Screening crystals of four elements for a given minimum direct gap

A minimum direct gap of 1.35 eV, within 0.09 eV, is sought among 13 crystals of four elements. Candidates are calculated one after another with PBEsol in VASP.

Earlier calculations provide the mean nearest-neighbour distance of all candidates. They are collected in the table below.

```
candidate           mean nearest-neighbour distance (Å)
ZrHf2TiO8 (P-42m)                                1.9888
HfSiGe2O8 (Cmm2)                                 1.8529
K2InAgF6 (Fm-3m)                                 2.3140
AlGa3SbP3 (R3m)                                  2.4126
Si2Ge3SnN8 (Imm2)                                1.9131
Ba2Hf2N3F3 (P-4m2)                               2.2694
MgZn2Cd3S6 (P3m1)                                2.4098
MgSnPbBr6 (P312)                                 2.7575
Sc3Al2BN6 (Cm)                                   1.8341
Mg3HgSeS3 (P3m1)                                 2.4785
CaBeSeS (P3m1)                                   2.3435
LuScAl2O6 (R3)                                   1.9262
LaTaSn2O6 (R-3)                                  2.1061
```

The search was guided by earlier results for crystals of four elements. In these, the minimum direct gap is mostly smaller where the mean nearest-neighbour distance is larger.

The first candidate is Sc3Al2BN6. Its minimum direct gap is 2.43 eV.

This is too high. A crystal with a larger mean nearest-neighbour distance is next. This is LaTaSn2O6, with a mean nearest-neighbour distance of 2.1061 Å. It gives 2.47 eV.

The value for LaTaSn2O6 moved away from the target, against expectation. The mean nearest-neighbour distance is therefore not the whole story. The search goes on. To lower the result, the next candidate needed a larger mean nearest-neighbour distance. MgZn2Cd3S6, with 2.4098 Å, gave 1.37 eV.

This crystal is therefore the one sought.